The aim is to find the biaxial strain in the (001) plane at which the minimum direct gap of Si3Ge2SnN8 (Pm) reaches 2.347 eV, within 0.020 eV. Calculations with PBEsol in VASP are used to answer this. At settings other than 0, +1.2, +2.4 and +3.6 %, no runs could be done.

We start at 0 %, which gives 2.570 eV.

With the first run at the limit of the range and its value too high, only the settings on the far side were left to try. +2.4 % came next and gave 2.354 eV. The result lies close enough to 2.347 eV to count as a match, and the search stopped here.